The aim is the biaxial strain in the (0001) plane giving Ge3Sn3N8 (R3) a minimum direct gap of 0.812 eV, within 0.010 eV, found by PBEsol calculations in VASP 6.6.1. The computed data cover only the settings -2.4, -1.6, -0.8 and 0 %.

A first calculation at 0 % yields 0.692 eV. Since the result at the extreme setting was already too low, the search continues on the one remaining side with -1.6 %, which gives 0.878 eV. By a straight line through the two latest runs, the target lies at about -1.03 %, so -0.8 % is next, giving 0.818 eV. As this lies within the tolerance, no further runs are needed. The search took three runs.